Which of 12 crystals of space group Pm that contain oxygen has a density of 6.666 g/cm³, within 0.090 g/cm³? The density is calculated for one candidate at a time with WC in SIESTA. The mean atomic mass of each candidate is already known and is listed below.

<table>
<tr><th>candidate</th><th>mean atomic mass (u)</th></tr>
<tr><td>Hf2TiSiO8</td><td>46.74</td></tr>
<tr><td>Mg3Zn5O8</td><td>32.99</td></tr>
<tr><td>Mg2GeSn5O8</td><td>52.67</td></tr>
<tr><td>Ta3VO10</td><td>53.84</td></tr>
<tr><td>Mg2Zn5CdO8</td><td>38.49</td></tr>
<tr><td>Zr2HfPb3O9</td><td>75.10</td></tr>
<tr><td>MgCd3O4</td><td>53.19</td></tr>
<tr><td>WSnO5</td><td>54.65</td></tr>
<tr><td>ZrHfNb2O8</td><td>48.63</td></tr>
<tr><td>ScZn2Al2InO8</td><td>33.75</td></tr>
<tr><td>ZrHfGe2O8</td><td>45.25</td></tr>
<tr><td>TiV2WO8</td><td>38.47</td></tr>
</table>

Previous calculations on crystals of space group Pm that contain oxygen show that a higher density is mostly found together with a higher mean atomic mass. The next candidate is chosen with this in mind. Mg3Zn5O8 is calculated first. Its density is 4.409 g/cm³. The last value being too low, WSnO5 follows, with a higher mean atomic mass of 54.65 u. It returns 6.702 g/cm³. Since the value is sufficiently close to the target of 6.666 g/cm³, this is the crystal that was being looked for. The search required two runs.